We search 13 crystals of three elements for a volume per atom of 22.4 Å³, within 0.7 Å³, calculating one candidate at a time with MACE-MPA-0 in MACE 0.3.16. For each candidate, the mean atomic mass is known in advance, as the following table shows.

```
candidate	mean atomic mass (u)
ScInSe3 (Cm)	79.3
Zn3Te2S (I-4m2)	80.6
ZnPb2N2 (I4/mmm)	101.6
Y4S5O (P2_12_12)	53.2
Hg3PbTe4 (Pm-3m)	164.9
HfGeO4 (P2_1/c)	52.5
Pd2PbO3 (Cmmm)	78.0
Fe2Co3Pt3 (P4mm)	109.2
Ba2ZnN2 (I4/mmm)	73.6
Cs2MnTe2 (Ibam)	115.2
GeSn3Se4 (Imma)	93.1
GaIn2N3 (Imm2)	56.9
SrCo2As2 (I4/mmm)	71.1
```

Earlier results for crystals of three elements show that those with a higher mean atomic mass mostly have a larger volume per atom, and we use this to guide the choice of the next candidate. The first candidate is GaIn2N3, whose volume per atom comes out at 14.5 Å³. Since the result is below the target, we turn to a crystal with a higher mean atomic mass, namely Zn3Te2S (80.6 u). It gives 26.6 Å³. Taking the last two results as points on a straight line places the target at a mean atomic mass near 72.4 u. With 73.6 u, Ba2ZnN2 is the nearest remaining candidate. It gives 22.9 Å³. This is the crystal we were looking for, so the search ends here after three runs.